For Al2O3 (C2/m) I looked for the biaxial strain in the (001) plane that gives a mean nearest-neighbour distance of 1.8119 Å, accepting a deviation of up to 0.0007 Å. The calculations were done with PBE in CP2K. For this check, calculations are possible at 0, +1, +2 and +3 % only, and I cannot add intermediate settings.

The first run, at 0 %, gives 1.8026 Å. Status: the value is too low. From physics, stretching a crystal usually moves its atoms apart. I therefore ran +1 % next, which returned 1.8068 Å. A linear estimate from the last two points puts the target near +2.2 %. I ran the closest setting, +2 %, and got 1.8114 Å. This value is acceptable, and I stopped the search.